Matching a target estimated Vickers hardness within crystals of space group P-4m2

This search covers 8 crystals of space group P-4m2. It looks for an estimated Vickers hardness of 4.4 GPa, within 0.1 GPa. Each run is a SevenNet-0 calculation in SevenNet 0.13.0 for a single candidate.

Input data: the mean nearest-neighbour distance of each candidate, from earlier calculations.

```
candidate  mean nearest-neighbour distance (Å)
Ga2AsP                                  2.4158
Al2SbAs                                 2.5480
Ga2SbP                                  2.4753
B2SbAs                                  2.1507
SiSn3                                   2.6977
GaInAs2                                 2.5555
In2SbP                                  2.6821
Al2SbP                                  2.4684
```

Guide for the search: earlier results for crystals of space group P-4m2. In these, the estimated Vickers hardness is mostly lower where the mean nearest-neighbour distance is larger.

First, B2SbAs is tried. Its estimated Vickers hardness is 7.7 GPa. The value lies above the target. So the next candidate should have a larger mean nearest-neighbour distance. Al2SbP is chosen, at 2.4684 Å. Its result is 3.7 GPa. Linear estimate: mean nearest-neighbour distance of about 2.4128 Å. Nearest remaining candidate: Ga2AsP, at 2.4158 Å. Result: 4.5 GPa. This is the crystal looked for. The search concludes.